Which of 11 single layers that contain sulfur has an electron affinity of 5.391 eV, within 0.090 eV? The electron affinity is calculated with LDA in Quantum ESPRESSO, one candidate at a time. Structures used here come from an earlier relaxation with PBEsol.

Known band gap of the candidates, from earlier calculations:

| candidate | band gap (eV) |
|---|---|
| Sn2SeS | 0.955 |
| ZrHf4TiS12 | 0.692 |
| HfS3 | 0.923 |
| SnS | 1.230 |
| Hf2Pt2Se3S5 | 0.867 |
| GeSnSe2S2 | 0.333 |
| HfPtS4 | 1.204 |
| PbS | 1.506 |
| PbPS3 | 2.041 |
| Pt3TeSe3S2 | 1.354 |
| MoS3 | 0.531 |

Earlier results for single layers that contain sulfur show that those with a larger band gap mostly have a smaller electron affinity. This trend guides the choice of candidates, and it applies only to single layers that contain sulfur. First candidate: Pt3TeSe3S2, giving 4.556 eV. This is too low, so a crystal with a smaller band gap is next: Hf2Pt2Se3S5, with 0.867 eV. It gives 5.004 eV. The last two results, joined by a straight line, point to a band gap of about 0.446 eV. Of the remaining crystals, MoS3 (0.531 eV) is nearest, with 5.734 eV. By linear estimate from the last two results, the target lies near a band gap of 0.689 eV. The closest remaining candidate, ZrHf4TiS12 at 0.692 eV, gives 5.701 eV. The search did not find the wanted crystal. Its band gap should fall between 0.692 eV and 0.867 eV, going by the rule followed and the results from four runs. No candidate left untried lies in that interval. The closest result was for ZrHf4TiS12, with 5.701 eV.